This section looks for one among 9 crystals of space group Pc that contain nitrogen with a bulk modulus of 137.6 GPa, within 10.0 GPa. Candidates are calculated one at a time with MACE-MPA-0 in MACE 0.3.16.

Below, the volume per atom of each candidate is given. All values stem from earlier calculations.

```
candidate,volume per atom (Å³)
Cd2SiSnN4,14.11
TaNbN2,10.94
Li2GeSnN2O2,12.50
Mg2SiGeN4,11.52
GaInAsN,19.41
Zn2SiSnN4,12.27
Mg2GeSnN4,13.30
AlGa2InAs2N2,17.72
Ta2Nb4C3N3,11.34
```

Among crystals of space group Pc that contain nitrogen, the volume per atom and the bulk modulus mostly move in opposite directions. So a larger volume per atom points to a lower bulk modulus. This guides the next choice. The search begins with Ta2Nb4C3N3, which gives 323.4 GPa. The result is too high. The next candidate is AlGa2InAs2N2, with a larger volume per atom of 17.72 Å³. It gives 75.4 GPa. This falls short of the target. The next crystal, Cd2SiSnN4, has a smaller volume per atom of 14.11 Å³. Its result is 132.7 GPa. This crystal fits. Three runs were made in all.